The question was which of 10 crystals that contain gallium has a band gap of 2.160 eV, within 0.090 eV. The band gap had to be calculated with revPBE+D3(BJ) in CP2K for one candidate at a time. Before these calculations, the structures were relaxed with PBEsol.

The mean atomic mass is already known for every candidate and is listed below:

```
candidate,mean atomic mass (u)
Ga7P3N4 (R3m),46
AlGa2In3N6 (P3m1),50
KGaTeS (R3m),67
GaAgTeS (R3m),84
Ga3P2N (Cmc2_1),48
Ga4Sb3As (P-43m),90
AlGa3O6 (Cm),33
La4GaCuO8 (C2/m),58
ZnGa4CdO8 (F-43m),42
AlGaInSb2As (C2),88
```

Among crystals that contain gallium, a higher mean atomic mass has mostly gone together with a smaller band gap in earlier results, and this guided the search. For AlGa2In3N6, the first candidate, the result was 0.217 eV. Since this falls short of the target, I turned to a crystal with a lower mean atomic mass, namely AlGa3O6 (33 u), and obtained 2.797 eV. On a straight line through the two latest results, the target corresponds to a mean atomic mass of about 37 u. Among the remaining crystals, ZnGa4CdO8 is closest at 42 u. It gave 2.164 eV. This is the crystal I was looking for, so the search ends here.